Using PET-OMAD-S in UPET, we look for the pressure that gives PbSe (rock salt) a bulk modulus of 78 GPa, within 2 GPa. Only a discrete set of settings can be examined here, namely 0, 2, 4, 6 and 8 GPa.

We begin at 4 GPa and obtain 66 GPa. Since the value is too low and a single run gives no direction, a further run follows at 6 GPa. It gives 77 GPa. That is within the tolerance, and the search stops here.